Finding the pressure that gives IrO2 (rutile) a chosen density

For IrO2 (rutile), the density should reach 11.87 g/cm³, give or take 0.01 g/cm³. The setting varied is the pressure, and each run uses PBEsol in the unnamed code. Runs are available only at the following settings: 0, 1.5, 3 and 4.5 GPa.

The first calculation is done at 4.5 GPa and comes out at 11.99 g/cm³. At this point the value is too high. We know that pressure raises the density. Following that, the next choice is 3 GPa, and the result is 11.93 g/cm³.

From a straight line through the two latest results, the target should be reached at roughly 1.5 GPa. At 1.5 GPa, the nearest setting available, the result is 11.87 g/cm³. So the answer is 1.5 GPa, which gives 11.87 g/cm³. It took three runs to get there.